At what strain along [001] under uniaxial stress does Li2VCrO4 (C2/m) reach a uniaxial stress of -3.523 GPa, within 0.600 GPa? Calculations with PET-OMat-S in UPET can answer that, as follows. Runs can be set up at -3, -1.5, +1.5 and +3 %, but not at any setting other than these.

The first run, at +1.5 %, gives 3.077 GPa. The value so far is too high. Since more stretching needs more tensile stress, the next setting to try is -1.5 %, which gives -3.329 GPa. That falls within the tolerance around the target, which ends the search.